This search looks for the share of Sn replaced by Ge that brings the lattice parameter b of Si3Sn (Fmm2) to 9.5777 Å, within 0.0100 Å, using r2SCAN in the unnamed plane-wave code. Runs are possible only at 0, 33.3, 66.7 and 100 %.

Run one is at 100 % and gives 9.4479 Å.

Since the first run was at the end of the range and already came out too low, the search can move in one direction only. 66.7 % gives 9.5185 Å.

A straight line through the last two runs reaches the target at about 39 %. The nearest available setting is 33.3 %, which gives 9.5839 Å.

The search ends with this run, as the result lies within the tolerance.